We wish to identify which of 13 crystals of space group Cm comes within 0.060 eV/atom of a formation energy of -1.213 eV/atom. Each candidate is calculated separately in SIESTA 5.4.2 with PBE.

We start from earlier calculations, which provide the volume per atom of each candidate. The following table summarizes them.

| candidate | volume per atom (Å³) |
|---|---|
| Ta3Nb3CN5 | 10.866 |
| Al4InSb2P3 | 25.699 |
| SiSnPb | 33.060 |
| TaMoSi2Ge2 | 15.152 |
| ZrTaNbGa9 | 16.662 |
| W3Si5Ge | 14.081 |
| SiGeSn | 26.838 |
| AlGaIn4N6 | 14.508 |
| NaLiNbO2 | 13.023 |
| BiSb3PClO4 | 18.630 |
| YScIn2N4 | 13.249 |
| Si8GeSnPb2 | 25.331 |
| Ag2As2TeSe2S3 | 28.468 |

To choose among the candidates, we can draw on earlier results for crystals of space group Cm. In these, crystals with a larger volume per atom mostly have a higher formation energy. Our starting candidate is SiSnPb, whose formation energy is found to be 0.245 eV/atom. This is too high, so we next choose a crystal with a smaller volume per atom: TaMoSi2Ge2, whose volume per atom is 15.152 Å³. It gives -0.260 eV/atom. Since the value is too high, the next candidate should have a smaller volume per atom. We take Ta3Nb3CN5 (10.866 Å³) and find -1.199 eV/atom. This crystal therefore meets the target of -1.213 eV/atom, and the search is complete. It took three runs.